The aim is to find the pressure that gives AlGaBN3 (P3m1) a minimum direct gap of 3.866 eV, to within 0.020 eV. We run calculations with r2SCAN in GPAW to find it. The crystal structures were relaxed with PBE before these calculations. Only the following settings are possible for the runs: 0, 4, 8 and 12 GPa.

We begin with a run at 0 GPa. It gives 3.739 eV. The search started at one end of the range, and the result was too low. That leaves only the settings on one side. I chose 8 GPa for the next run. The result was 3.993 eV. A straight line through the last two runs reaches the target at about 4.0 GPa. The nearest setting we can use is 4 GPa. It gives 3.872 eV. This is within the tolerance, and the search is finished.